### Searching crystals of space group Pm for a wanted mean nearest-neighbour distance

The goal is a mean nearest-neighbour distance of 1.9686 Å, within 0.0300 Å. The candidates are 13 crystals of space group Pm. We compute them one by one using PBEsol in VASP. The mean atomic mass is available for all candidates. Here are the values:

<table>
<tr><th>candidate</th><th>mean atomic mass (u)</th></tr>
<tr><td>TiNbWMoO8</td><td>45.7</td></tr>
<tr><td>Nb2CoCu</td><td>77.1</td></tr>
<tr><td>TiCoNi2Ge4</td><td>64.3</td></tr>
<tr><td>Al2Co3Ni2Cu3</td><td>53.9</td></tr>
<tr><td>Cd3Pd3Sb2</td><td>112.5</td></tr>
<tr><td>CsRbGe2Cl6</td><td>57.6</td></tr>
<tr><td>Mg3Zn4CdO8</td><td>35.9</td></tr>
<tr><td>Al2In2SbP3</td><td>62.3</td></tr>
<tr><td>NbWMo2</td><td>117.2</td></tr>
<tr><td>Ti3CoSi4</td><td>39.4</td></tr>
<tr><td>PdIr3Si3Ge</td><td>105.0</td></tr>
<tr><td>PdPtSi</td><td>109.9</td></tr>
<tr><td>Sc3Ga3In2N8</td><td>42.9</td></tr>
</table>

Among crystals of space group Pm, earlier results link the two properties. A higher mean atomic mass mostly comes with a larger mean nearest-neighbour distance. That guides the next choice.

First up is TiCoNi2Ge4, which gives 2.3782 Å.

Above target. We go to Ti3CoSi4, with its lower mean atomic mass of 39.4 u, and get 2.4324 Å.

With Ti3CoSi4, we got further from the target. The rule of thumb did not hold here. The mean atomic mass clearly is not the whole story. Since the result was too high, Mg3Zn4CdO8 was chosen next for its lower mean atomic mass of 35.9 u. A value of 1.9794 Å was obtained.

That is close enough to the target. This crystal is the one, and it took three runs to find.